Among 8 crystals that contain tellurium, the aim was to find one with an effective electron mass of 0.932 mₑ within 0.020 mₑ. The effective electron mass was calculated for one candidate at a time with SCAN+rVV10 in VASP 6.6.1.

The table below gives the minimum direct gap for each candidate, as obtained in previous calculations.

```
candidate    structure  minimum direct gap (eV)
CdAg2SiTe4       I-42m                     0.49
ScSiTe3          P-31m                     1.17
CdTe          wurtzite                     0.99
GaBiTeO6          P312                     2.82
TeO2          P4_12_12                     3.35
Al3CuP2Te2       P-4m2                     0.79
LiIn3Sb2Te2      P-4m2                     0.38
Al3CuAs2Te2      P-4m2                     0.99
```

Candidates were selected using the trend found earlier for crystals that contain tellurium: a larger minimum direct gap mostly came with a larger effective electron mass.

1. The search began with CdAg2SiTe4, which gave 0.066 mₑ.
2. Since the value fell short of the target, the next candidate had a larger minimum direct gap. This was TeO2 (3.35 eV), which gave 0.938 mₑ.

This crystal met the requirement, and the search ended after two runs.